# The volume per atom of crystals of space group P-4m2: locating a target value

Among 9 crystals of space group P-4m2, one is to be found whose volume per atom equals 21.1 Å³ within a tolerance of 0.6 Å³. The candidates are calculated one after another, with CHGNet 0.3.0 in the chgnet package.

Values of mean atomic mass, already available for all candidates, are listed here.

| candidate | mean atomic mass (u) |
|---|---|
| KNaPbN2 | 59.5 |
| In2AsN | 79.6 |
| GaAlSb2 | 85.1 |
| Si3Ge | 39.2 |
| ZnCdSe2 | 83.9 |
| Hf3VO8 | 59.5 |
| NbAlO4 | 30.6 |
| Si2GeSn | 61.9 |
| LaNbO4 | 49.3 |

The selection is guided by earlier results for crystals of space group P-4m2, in which a higher mean atomic mass mostly accompanies a larger volume per atom.

1. The search is begun with LaNbO4, for which 12.8 Å³ is obtained.
2. The value lies below the target. A candidate with a higher mean atomic mass is therefore needed, and In2AsN, with 79.6 u, is calculated, giving 22.2 Å³.
3. The value lies above the target. A candidate with a lower mean atomic mass is therefore needed, and Si2GeSn, with 61.9 u, is calculated, giving 24.8 Å³.
4. Against expectation, Si2GeSn has taken the search further from the target. Thus the mean atomic mass alone does not decide the outcome, and further candidates must be tried. As the result is too high, KNaPbN2 is taken next, its mean atomic mass of 59.5 u being lower. The calculation gives 20.9 Å³.

This crystal is therefore the one sought, and the search is ended.